### Screening crystals that contain tin by mean nearest-neighbour distance

The question is which of 11 crystals that contain tin has a mean nearest-neighbour distance of 2.3434 Å, within 0.0200 Å. The mean nearest-neighbour distance is calculated with LDA+U in VASP 6.6.1, one candidate at a time.

The table gives the known mean atomic mass of each candidate.

| candidate | structure | mean atomic mass (u) |
|---|---|---|
| CuAgHgSnSe4 | I-4 | 100.83 |
| SnSO | P4/nmm | 55.59 |
| ZnAu2SnS4 | I-42m | 88.28 |
| CdMoSnO6 | P312 | 47.01 |
| LaTiSnO6 | I-4 | 44.61 |
| YbWSnO6 | P4mm | 63.51 |
| BaSn2PbO6 | P4/mmm | 67.79 |
| WSnO5 | I4mm | 54.65 |
| LaSn2O6 | I-42m | 52.48 |
| CdCuAgSnSe4 | I-4 | 89.80 |
| BaSnO3 | cubic perovskite | 60.81 |

For crystals that contain tin, earlier results show a larger mean nearest-neighbour distance mostly in those with a higher mean atomic mass. The search follows this.

The search begins with CuAgHgSnSe4, whose mean nearest-neighbour distance is 2.4450 Å. Since the value is too high, the next choice is CdCuAgSnSe4, whose mean atomic mass is lower at 89.80 u. The result is 2.4431 Å. Too high. I moved to a lower mean atomic mass with ZnAu2SnS4 (88.28 u), which gives 2.3542 Å. That meets the target of 2.3434 Å, and the search stops after three runs.